## Selecting one of the crystals of space group R-3m that contain boron by its formation energy

Which of 13 crystals of space group R-3m that contain boron has a formation energy of -0.46 eV/atom, within 0.10 eV/atom? The formation energy is calculated for one candidate at a time, with MACE-MPA-0 in MACE. For each candidate, the volume per atom was calculated earlier. These values appear below.

| candidate | volume per atom (Å³) |
|---|---|
| Sr2HgB2O6 | 13.672 |
| Al2CuB6 | 8.336 |
| B6O | 7.242 |
| Hf8B3NO4 | 12.699 |
| SiB4 | 9.156 |
| Ta2WB6 | 9.121 |
| Hf2BO | 13.177 |
| Ba2HgB2O6 | 14.723 |
| TaW2B6 | 8.891 |
| Al2FeB6 | 8.163 |
| MnAl2B6 | 8.130 |
| Ca2HgB2O6 | 12.952 |
| Hf5B4N | 13.771 |

For crystals of space group R-3m that contain boron, earlier results link a larger volume per atom with a lower formation energy in most cases. The choice of the next candidate followed this rule.

The first candidate is MnAl2B6. Its formation energy is -0.11 eV/atom. This is too high. A crystal with a larger volume per atom is next. This is Ta2WB6, with a volume per atom of 9.121 Å³. It gives -0.50 eV/atom. This is the crystal that was looked for. No further crystals were checked.